**Which of the crystals that contain sulfur has the wanted minimum direct gap**

The task is to find, among 12 crystals that contain sulfur, a crystal with a minimum direct gap of 5.8 eV, give or take 0.2 eV. We compute the candidates one by one with PBE in Quantum ESPRESSO. The relaxed structures come from PBEsol. The table lists the known mean atomic mass of every candidate.

| candidate | mean atomic mass (u) |
|---|---|
| LiYS2 (R-3m) | 40.0 |
| ScGa2InS6 (R3) | 49.2 |
| ZnSO4 (I-4) | 26.9 |
| Hf3TeSe4S (Cm) | 112.3 |
| CdZnS2 (P3m1) | 60.5 |
| Pb4SeS3 (Pm) | 125.5 |
| Pb3TeSeS (I4mm) | 143.4 |
| LuTlS2 (R-3m) | 110.9 |
| Cs4Au6S5 (P31m) | 124.9 |
| MgSO4 (Cmcm) | 20.1 |
| NaBiS2 (R-3m) | 74.0 |
| MgSO4 (I-4) | 20.1 |

Earlier results for crystals that contain sulfur show that a higher mean atomic mass mostly goes with a smaller minimum direct gap. This guides the choice.

We start with Cs4Au6S5, which gives 2.3 eV.

This is too low, so we pick a crystal with a lower mean atomic mass: ScGa2InS6, at 49.2 u. It gives 1.4 eV.

The result for ScGa2InS6 moved away from the target, against the rule of thumb. So the mean atomic mass is not all that counts. We continue. Since the result is too low, the next candidate has a lower mean atomic mass: MgSO4 (Cmcm), at 20.1 u, giving 5.9 eV.

That is the crystal we were after. The search ends.